### Share of Sn replaced by Nb and the distance to the site's neighbours of SnSeS (C2/m)

Calculations with PBE+D3(BJ) in VASP 6.6.1 show at which share of Sn replaced by Nb the distance to the site's neighbours of SnSeS (C2/m) comes to 2.672 Å, within 0.005 Å. Only the settings 0, 8.33, 12.5 and 25 % are available for runs.

At 12.5 %, the first run yields 2.571 Å.

This lies below the target. To learn which way to go, a second run follows at 0 %. It yields 2.669 Å.

This matches the target within the tolerance, so the search ends after two runs.